We set out to find which biaxial strain in the (110) plane gives Ni (fcc) a volume per atom of 10.82 Å³, within 0.01 Å³, by calculating with SevenNet-0 in SevenNet. Only certain settings are open to the calculations here, namely 0, +0.5, +1 and +1.5 %.

The opening run is made at 0 % and returns 10.76 Å³. At this point the value is too low. It is well established that stretching a crystal usually gives it more volume, so +1 % is the sensible next step. It gives 10.89 Å³.

The linear estimate from the two latest runs is about +0.46 %. Running at +0.5 %, the nearest possible setting, gives 10.82 Å³. That is within the tolerance, so the search stops here.